The goal is the biaxial strain in the (0001) plane that brings the strain normal to the plane of Zn3HgS4 (P3m1) to 0.8 %, with a tolerance of 0.2 %. The runs use Stillinger-Weber in LAMMPS 22 Jul 2025. For this question, the workflow performs runs at -1.5, -0.75, +0.75 and +1.5 % and at no intermediate setting.

Starting at +1.5 %, the calculation gives -1.5 %. The value so far is too low. Since a crystal that is stretched in a plane usually gets thinner across it, the search moves to +0.75 %, which gives -0.8 %. The last two runs, joined by a straight line, point to roughly -0.96 %. At -0.75 %, the nearest available setting, the result is 0.8 %. The target of 0.8 % is met within the tolerance, so no further run is needed.